**Screening point defects in crystals that contain arsenic for a target change in volume per atom**

Goal: among 15 point defects in crystals that contain arsenic, find one with a change in volume per atom of 0.658 % within 0.100 %. Each candidate is calculated in turn with CHGNet 0.3.0+D3(BJ) using the chgnet package. Known values of the distance to the site's neighbours, from earlier calculations, for each candidate:

```json
[
  {"candidate": "AsPN2F4", "crystal structure": "Cm", "defect": "C-doped, cell of 24 atoms", "mean distance to neighbours (Å)": 1.7572},
  {"candidate": "Ga5InAs6", "crystal structure": "Cm", "defect": "10% Fe", "mean distance to neighbours (Å)": 2.2367},
  {"candidate": "In4AsP3", "crystal structure": "P-43m", "defect": "Se-doped, cell of 32 atoms", "mean distance to neighbours (Å)": 2.7473},
  {"candidate": "Hg3AsSe4I", "crystal structure": "P6_3mc", "defect": "S-doped, cell of 36 atoms", "mean distance to neighbours (Å)": 2.4943},
  {"candidate": "Al2GaInSb2As2", "crystal structure": "Pm", "defect": "Pb-doped, +1.2% biaxial strain in the (001) plane, cell of 32 atoms", "mean distance to neighbours (Å)": 2.8838},
  {"candidate": "GaIn3As4", "crystal structure": "P-43m", "defect": "Fe-doped, cell of 32 atoms", "mean distance to neighbours (Å)": 2.2960},
  {"candidate": "Ga8As7P", "crystal structure": "Pm", "defect": "12.5% Ge", "mean distance to neighbours (Å)": 2.4710},
  {"candidate": "Ga2SbAs", "crystal structure": "P-4m2", "defect": "P-doped, cell of 32 atoms", "mean distance to neighbours (Å)": 2.3641},
  {"candidate": "GaInAs2", "crystal structure": "R3m", "defect": "Sn-doped, cell of 28 atoms", "mean distance to neighbours (Å)": 2.7317},
  {"candidate": "Al2Ga4As3P3", "crystal structure": "Cm", "defect": "Si-doped, cell of 36 atoms", "mean distance to neighbours (Å)": 2.4054},
  {"candidate": "In2AsP", "crystal structure": "P-4m2", "defect": "C-doped, cell of 32 atoms", "mean distance to neighbours (Å)": 2.1838},
  {"candidate": "Al4In3As7", "crystal structure": "R3m", "defect": "Si-doped, cell of 42 atoms", "mean distance to neighbours (Å)": 2.4384},
  {"candidate": "AlInAsP", "crystal structure": "P3m1", "defect": "Pb-doped, cell of 36 atoms", "mean distance to neighbours (Å)": 2.7283},
  {"candidate": "Al3AsP2", "crystal structure": "P3m1", "defect": "Te-doped, cell of 54 atoms", "mean distance to neighbours (Å)": 2.6922},
  {"candidate": "Al2GaAs3", "crystal structure": "I-4m2", "defect": "16.7% S", "mean distance to neighbours (Å)": 2.3947}
]
```

Earlier results for point defects in crystals that contain arsenic show that those with a larger distance to the site's neighbours mostly have a larger change in volume per atom. This guides the choice.

First up: Pb-doped Al2GaInSb2As2, with a change in volume per atom of 0.928 %. That is too high, so a crystal with a smaller distance to the site's neighbours is next: Se-doped In4AsP3, whose distance to the site's neighbours is 2.7473 Å. It gives 0.707 %. That matches the target of 0.658 %, so this is the crystal the search was looking for. Total: two runs.